## Crystals of space group R-3m screened for a target maximum zone-centre phonon frequency without LO shift

Which of 14 crystals of space group R-3m has a maximum zone-centre phonon frequency without LO shift of 304.45 cm⁻¹, within 20.00 cm⁻¹? To answer this, the maximum zone-centre phonon frequency without LO shift is calculated with PET-OMat-S in UPET 0.3.1 for one candidate after another.

For each candidate, the mean nearest-neighbour distance has been calculated before. These values are collected in the table below.

```
candidate    mean nearest-neighbour distance (Å)
LaTaP2Cl2                                 2.6128
SnSb2Te2Se2                               2.9739
Al8Ge5B                                   2.4766
FeCo2Pd4                                  2.6311
ZnAl4                                     2.8202
MgCuO2                                    2.1241
ZnSnTe2                                   2.9867
Hf3Sn3N8                                  2.1355
Al6InN7                                   2.0662
NiMo                                      2.6658
Zn4CdAu2Pd                                2.6796
Li3Fe3PdO8                                2.0652
Sc5Ga2N7                                  2.2191
Ti3Co4Cu                                  2.4676
```

Among crystals of space group R-3m, a larger mean nearest-neighbour distance has mostly gone together with a lower maximum zone-centre phonon frequency without LO shift in earlier results, and the search uses this to choose the next candidate.

1. A first calculation for MgCuO2 gives a maximum zone-centre phonon frequency without LO shift of 479.81 cm⁻¹.
2. Since the value is too high, the next choice is Ti3Co4Cu, with a larger mean nearest-neighbour distance of 2.4676 Å. The result is 288.08 cm⁻¹.

With this result, the search for a crystal near 304.45 cm⁻¹ is complete.